A target band gap among crystals that contain germanium

There are 11 candidates, all crystals that contain germanium. The goal is a band gap of 2.97 eV, with a tolerance of 0.09 eV. Calculations use AM05 in Quantum ESPRESSO, one crystal at a time. These calculations start from structures relaxed with PBE. For every candidate, the mean atomic mass is already known:

| candidate | structure | mean atomic mass (u) |
|---|---|---|
| Ti3Pd2PtGe3 | Amm2 | 85.49 |
| Si3Ge3N8 | P-6 | 29.59 |
| Si2Ge3SnN8 | Pm | 36.06 |
| HfSi4GeN8 | I-4 | 33.97 |
| Ge7Se5S2 | Immm | 69.10 |
| SiGe | Pmma | 50.36 |
| ZrGe | Pnma | 81.93 |
| ZrHfGe2O6 | P4/mmm | 51.10 |
| HfGeO4 | P-4m2 | 52.52 |
| Zr3Si2GeN8 | Pm | 36.75 |
| Sr6SiGeO2 | Pmma | 65.84 |

Earlier results cover crystals that contain germanium. In these, the band gap is mostly smaller where the mean atomic mass is higher. The search uses this as a guide. The first candidate is Sr6SiGeO2. Its band gap comes out at 0.18 eV. Too low. Si3Ge3N8, with a lower mean atomic mass of 29.59 u, comes next. It yields 2.92 eV. The result matches 2.97 eV. This crystal is the answer.